The search looks among 15 crystals that contain chlorine for one with an effective electron mass of 0.858 mₑ, to within 0.030 mₑ. Candidates are calculated one after the other with PBEsol in the unnamed code.

Earlier calculations give the band gap of each candidate, as listed below.

```
candidate,structure,band gap (eV)
NaAgCl2,P4/mmm,1.2
Cs2InAgCl6,Fm-3m,0.8
AcCl3,P6_3/m,4.9
In4I2BrCl,Cm,0.9
Rb3W2Cl9,P6_3/mmc,1.2
CsKAg4IBrCl4,Pm,2.1
Cs6Br3ClO,R-3c,2.1
YBi2ClO4,P4/mmm,1.3
Ca4Cl5F3,Pm,4.8
Na3BrCl2,P-6m2,3.8
Cs4ZrGeCl12,R-3m,2.6
Cs2TeCl6,Fm-3m,2.6
LiCuBrCl,P3m1,1.3
Cs6BrCl3O,R-3c,2.2
SrCl2,fluorite,5.3
```

The choice is guided by a trend seen in earlier results for crystals that contain chlorine: those with a larger band gap mostly show a larger effective electron mass. The calculation for Cs2TeCl6, the first candidate, gives 0.615 mₑ. The result is below the target. The next candidate, Na3BrCl2, has a larger band gap of 3.8 eV and gives 0.372 mₑ. This step, to Na3BrCl2, went against the rule of thumb and away from the target. The band gap is therefore not everything, and the search continues. Since the value is too low, the search turns to a larger band gap, choosing AcCl3 (4.9 eV). It gives 0.866 mₑ. Since the value is within the tolerance, this crystal is the answer, and no further crystals need to be checked.